### Search for a given transverse speed of sound among crystals of space group P-4m2 that contain arsenic

For 11 crystals of space group P-4m2 that contain arsenic, the transverse speed of sound is calculated successively with PBE in VASP until one is found with a value of 3.6 km/s, within 0.1 km/s.

For each candidate the mean nearest-neighbour distance is known from prior calculations, as set out below.

```
candidate   mean nearest-neighbour distance (Å)
AlGaIn2As4                                 2.55
AlInAs2                                    2.54
GaAlAs2                                    2.48
B2AsN                                      1.79
Li2Zn2AsP                                  2.52
Li2ZnCdAs2                                 2.65
GaBAs2                                     2.24
InBAs2                                     2.30
Ga3AlAs4                                   2.49
Ga2AsP                                     2.42
In2AsP                                     2.62
```

The choice of candidates rests on earlier findings for crystals of space group P-4m2 that contain arsenic, according to which their mean nearest-neighbour distances and transverse speeds of sound mostly vary in opposite directions.

Starting with Ga3AlAs4, the calculated transverse speed of sound amounts to 2.9 km/s. Because this value is below the target, the next calculation concerns InBAs2, whose mean nearest-neighbour distance is smaller, at 2.30 Å. It returns 2.7 km/s. The calculation for InBAs2 departs from the target rather than approaching it. This indicates that other factors besides the mean nearest-neighbour distance play a part. The search goes on. Since the value falls short of the target, the search turns to a crystal with a smaller mean nearest-neighbour distance, namely GaBAs2 (2.24 Å). The result is 3.5 km/s. The value lies within the tolerance of the target, and the crystal sought has been identified after three runs.